The strain along [0001] under uniaxial stress at which the mean nearest-neighbour distance of AlGaSbAs (R3m) attains 2.492 Å, to within 0.001 Å, is to be determined. For this purpose, calculations are carried out with LDA using Quantum ESPRESSO 7.5. The settings open to calculation are restricted to -2, -1, 0, +1 and +2 %.

A first calculation is made at 0 %, giving 2.485 Å. The value obtained so far is too low. Since stretching a crystal usually moves its atoms apart, the next run is made at +1 %, which gives 2.492 Å. Since this falls within the tolerance, the search is complete, two runs having been made.